I search 16 crystals of space group P4/mmm for a volume per atom of 11.589 Å³, allowing 0.600 Å³. One candidate at a time, I compute the volume per atom with SevenNet-l3i5 in SevenNet. The table lists the mean atomic mass, which I already have for all candidates.

```
candidate   mean atomic mass (u)
Co7W                        74.5
Al2NiRh                     53.9
Cd2TeS                      96.1
Sr2RuSnO6                   49.1
La2CrFeO6                   48.2
HfNb2Pb3O9                  75.3
LuScN2                      62.0
WSiGe                       94.9
GeSnSe2                     87.3
Al2NiRu                     53.4
WMoSi4                      65.4
MnFeNi6                     57.9
GaAlN2                      31.2
TiPbSO2                     63.8
Al4CuRu                     45.4
Cs2HgPbF6                   78.8
```

I choose using a trend from earlier results for crystals of space group P4/mmm: where the mean atomic mass is higher, the volume per atom is mostly larger as well.

My first choice is LuScN2, which gives 12.530 Å³.

To bring the value down I need a lower mean atomic mass, so I calculate MnFeNi6 (57.9 u) and find 11.076 Å³.

This crystal is the answer, and I need no further candidates.